### The density of LaYAu2Bi4 (P4mm) as a function of strain along [100] under uniaxial stress

For LaYAu2Bi4 (P4mm), the strain along [100] under uniaxial stress is sought at which the density equals 10.90 g/cm³ to within 0.01 g/cm³. The calculations employ PET-OMat-S and were run in UPET 0.3.1. Calculations can be carried out only at the following settings: -2, -1, 0, +1 and +2 %.

The initial run was made at 0 % and produced 10.96 g/cm³. The value obtained so far is too high. Since stretching a crystal usually lowers its density, the next run was made at +1 %, which gives 10.93 g/cm³. A linear estimate from the last two results places the target at about +2.0 %. The run was made at +2 %, the closest setting available, and yielded 10.90 g/cm³. The search is therefore complete, having required three runs in total.

A summary of every run described above follows, listed in the order in which the runs were completed.

| strain (%) | density (g/cm³) |
|---|---|
| 0 | 10.96 |
| 1 | 10.93 |
| 2 | 10.90 |